# Selecting crystals that contain germanium by volume per atom

The target is a volume per atom of 12.280 Å³, within 0.600 Å³, among 12 crystals that contain germanium. Each candidate is calculated in turn with SevenNet-l3i5, using SevenNet. Below, the candidates appear with their mean atomic mass, which is known in advance.

```
candidate         structure  mean atomic mass (u)
Hf2Ti2Si3Ge              Pm                  76.2
SiGeSn                 C2/m                  73.1
CaGe2                I4/mmm                  61.8
HfSi3Ge2Sn2O16         Pmm2                  37.6
LaAl2Ge2              P-3m1                  67.6
MgGeN2                 P3m1                  31.2
MgGeO3                 Pnma                  29.0
CoGe            zinc blende                  65.8
SiGeSn2O8               I-4                  38.8
Fe3Ge            Cu3Au type                  60.0
GeSn4Te3S2             I4mm                  99.4
TiTaSi2Ge2               C2                  71.7
```

In earlier results for crystals that contain germanium, crystals whose mean atomic mass is higher mostly had a larger volume per atom. The search follows this rule within the family.

1. Starting with TiTaSi2Ge2 gives 15.382 Å³.
2. Since the result exceeds the target, Fe3Ge follows, its mean atomic mass being lower at 60.0 u. The result is 12.237 Å³.

The search ends here, since this crystal meets the target of 12.280 Å³.